At which biaxial strain in the (001) plane does the in-plane stress of MnFeNi5Pd (Amm2) come to 3.4 GPa, within 0.7 GPa? Calculations with PBE in VASP answer the question. For this question, the data set offers runs at -3, -1.5, +1.5 and +3 % and nowhere else.

At +3 %, the first calculation yields 5.7 GPa. The current value is too high, and more stretching needs more tensile stress. The search therefore continues with −1.5 %, where it finds −3.9 GPa. From a linear estimate through the last two points, the target lies near +1.9 %. We take +1.5 %, the nearest setting, and get 3.2 GPa. The result is close enough to the target, and no further run is needed.